# A crystal with the wanted Debye temperature among crystals that contain indium

We looked for a crystal with a Debye temperature of 278.4 K, give or take 10.0 K, among 14 crystals that contain indium. Candidates were calculated one by one with MACE-MPA-0 in MACE.

The mean atomic mass is already known for every candidate and is listed below.

| candidate | structure | mean atomic mass (u) |
|---|---|---|
| ScIn3O6 | P-3m1 | 48.54 |
| AlIn6As7 | Cm | 88.60 |
| AlGa2In2Sb3As2 | Cm | 91.12 |
| ScGaIn4N6 | C2/m | 54.83 |
| In2PN | P3m1 | 68.66 |
| InCuAu2 | Pmmm | 143.08 |
| AlIn2P2N | P3m1 | 55.43 |
| GaIn4Sb4As | Cm | 109.10 |
| LaInPd | P-62m | 120.05 |
| InCuSnBi | P3m1 | 126.51 |
| InNi | CsCl type | 86.76 |
| Ga2InSbAs2 | P3m1 | 87.64 |
| Ga4InSb4P | I-4 | 91.17 |
| Li3GaIn2O6 | C2/m | 34.68 |

For crystals that contain indium, earlier results point to a rule: a higher mean atomic mass usually means a lower Debye temperature. That guides the choice of candidates.

Starting with InCuAu2, we get 145.8 K.

That is too low, so next comes a crystal with a lower mean atomic mass: GaIn4Sb4As, at 109.10 u. It gives 194.2 K.

Going by a linear estimate through the last two results, the target needs a mean atomic mass of about 49.99 u. Next is ScIn3O6, closest at 48.54 u, which gives 407.2 K.

Drawing a straight line through the last two points, the target should sit near a mean atomic mass of 85.16 u. InNi is nearest among those left, with 86.76 u, and comes out at 266.6 K.

The result is below the target, so the next candidate should have a lower mean atomic mass. In2PN, with 68.66 u, comes out at 278.4 K.

That matches the target of 278.4 K, so the search ends here.